Our goal is a net spin moment per atom of 2.850 μB, within 0.100 μB, among 10 crystals that contain oxygen. We run HISS in the unnamed code on one candidate at a time. From earlier calculations we already know the volume per atom of every candidate. The values are collected here:

| candidate | structure | volume per atom (Å³) |
|---|---|---|
| V2WO6 | P4_2/mnm | 10.5 |
| Gd4BiSbO4 | P4/mmm | 20.6 |
| ZrVO4 | Pc | 10.5 |
| NiO | R-3m | 9.0 |
| TiVO4 | Pmn2_1 | 10.9 |
| SrCuO2 | Cmcm | 13.7 |
| BaCo2O3 | Cmmm | 14.6 |
| GdGaO3 | C2/m | 12.7 |
| Y2NiO4 | I4/mmm | 11.8 |
| Gd2O3 | P-3m1 | 14.1 |

Among crystals that contain oxygen, a larger volume per atom mostly goes with a larger net spin moment per atom, according to earlier results. That helps us decide which candidate to try.

For NiO, the first crystal we try, the result is 0.000 μB.

Since the result is too low, the next candidate should have a larger volume per atom. We take BaCo2O3 (14.6 Å³) and get 0.333 μB.

To bring the result up, we choose Gd4BiSbO4, whose volume per atom of 20.6 Å³ is larger. Its result is 2.800 μB.

Gd4BiSbO4 gives 2.800 μB, close enough to 2.850 μB, so we stop here after three runs.